At what pressure does Si2N2O (Cmc2_1) have a minimum direct gap of 6.0 eV, to within 0.1 eV? I find out with calculations in VASP, using PBE. The available settings are limited to 0, 5, 10 and 15 GPa. No other settings can be run.

A first calculation at 5 GPa yields 5.3 eV. That is too low, and one run does not show which way to go, so I make a second run at 15 GPa. It gives 6.0 eV. This result lies close enough to 6.0 eV, and the search ends after two runs.